Tuning the density of SiH9C3Cl (P2_1/m) by pressure

This memo reports a search for the pressure at which SiH9C3Cl (P2_1/m) has a density of 1.63 g/cm³, to within 0.02 g/cm³. All runs use rVV10 in the unnamed plane-wave code. Runs are available only at 0, 2, 4 and 8 GPa.

A first calculation at 0 GPa returns 1.21 g/cm³. At this stage the value is too low. Given that pressure raises the density, 2 GPa is the setting to try. It returns 1.38 g/cm³.

Drawing a straight line through the last two results puts the target near 4.9 GPa. At 4 GPa, the nearest setting available, the result is 1.49 g/cm³. From the last two points, a linear estimate places the target at about 6.5 GPa. The run at 8 GPa, the closest setting, returns 1.63 g/cm³. Since this is within tolerance, the search ends after four runs.

For reference, the runs are tabulated here in the sequence in which they were carried out.

| pressure (GPa) | density (g/cm³) |
|---|---|
| 0 | 1.21 |
| 2 | 1.38 |
| 4 | 1.49 |
| 8 | 1.63 |